We look among 12 crystals of space group I2_12_12_1 that contain phosphorus for one with a lattice parameter a of 5.937 Å, within 0.020 Å. The candidates are calculated one after the other with r2SCAN, using the unnamed code. For each candidate we already know the mean atomic mass, as listed below.

```
candidate,mean atomic mass (u)
ZnSnBiP,106.01
ZnSnAsP,72.50
PNO,20.33
Al3AgAsPTe2,68.74
CdSnAsP,84.25
ZnSiAsP,49.84
InAgPBr,83.39
ZnSnSbP,84.21
MgGeAsP,50.71
AlGaAsP,50.65
GaInAsP,72.61
MgSiAsP,39.57
```

Within crystals of space group I2_12_12_1 that contain phosphorus, earlier calculations suggest that a higher mean atomic mass usually comes with a larger lattice parameter a. That tendency guides which candidate is tried next.

The search begins with PNO, for which the calculation gives 4.447 Å.

As the result lies below the target, the next choice is ZnSnBiP, with a higher mean atomic mass of 106.01 u. It gives 5.948 Å.

This crystal meets the requirement, and the search is complete.